### Search among crystals that contain vanadium for a given formation energy

Search among 10 crystals that contain vanadium for a formation energy of -0.42 eV/atom, within 0.07 eV/atom. Each candidate is calculated separately with PBE, using SIESTA.

The following table lists the mean atomic mass of the candidates, which is known beforehand.

```
candidate     structure  mean atomic mass (u)
VRuSi      half-Heusler                  60.0
Ti3VWC5             R3m                  43.8
VCo2Si          Heusler                  49.2
V2W         cubic Laves                  95.2
TaVO5              I4mm                  44.6
VMn3O8             C2/m                  28.6
TiTaVSi6             P2                  49.8
V4Zn5            I4/mmm                  59.0
NbV4C5           I4/mmm                  35.7
ZrVZn              Imma                  69.2
```

Earlier results for crystals that contain vanadium show that those with a higher mean atomic mass mostly have a higher formation energy. This guides the choice of the next candidate.

We start with V2W. The result is -0.05 eV/atom. Too high. Next is a crystal with a lower mean atomic mass, namely ZrVZn (69.2 u), which gives -0.12 eV/atom. To lower the result, VRuSi is taken next, with a lower mean atomic mass of 60.0 u. It gives -0.25 eV/atom. A straight line through the last two results puts the target at a mean atomic mass of about 48.0 u. Of the remaining candidates, VCo2Si comes nearest (49.2 u). It gives -0.43 eV/atom. The tolerance is met, and the search ends with this crystal.